In this example we search for a value of the share of In replaced by Al. At that value, the mean nearest-neighbour distance of GaIn4Sb3As2 (Cm) should be 2.613 Å, give or take 0.006 Å. We use PBEsol in VASP 6.6.1 for every run. Keep in mind that only a few settings are available. They are 0, 37.5, 50, 87.5 and 100 %.

At 50 %, the first calculation yields 2.597 Å. The target is higher than this. With only one run, the direction is unknown. So we also calculate at 87.5 %, which yields 2.565 Å.

A linear estimate from the last two runs points to about 31 %. We cannot use that exact value. The closest setting is 37.5 %, and it gives 2.615 Å. That is what we wanted. The target of 2.613 Å is reached within the tolerance, and the search ends after three runs.